Exercise: search 11 crystals of space group P-3m1 for a maximum zone-centre phonon frequency without LO shift of 212.70 cm⁻¹. The tolerance is 20.00 cm⁻¹. We calculate one candidate at a time with MACE-MPA-0 in MACE. For each candidate, the mean nearest-neighbour distance is known from earlier work. We list them here.

```
candidate	mean nearest-neighbour distance (Å)
Zr3HfRu2N6	2.2267
TiMo3N4	2.1610
NbMo2N3	2.1888
VMoSe2	2.5371
HfTa2CN2	2.2034
Sr2NbBiTe6	3.0085
YInCu2O4	1.9527
YIn2N3	2.3880
HgPt2S3	2.4467
Ca3Zr2HfO9	2.1821
Ba2Li2Mg2O5	2.2804
```

Earlier results for crystals of space group P-3m1 show a trend. Those with a larger mean nearest-neighbour distance mostly have a lower maximum zone-centre phonon frequency without LO shift. We use this to guide the choice. We start with Sr2NbBiTe6. The calculation gives 139.07 cm⁻¹. We are below the target. We therefore move to a smaller mean nearest-neighbour distance. The candidate VMoSe2 has 2.5371 Å and gives 215.54 cm⁻¹. That is close enough to 212.70 cm⁻¹. This crystal is our answer.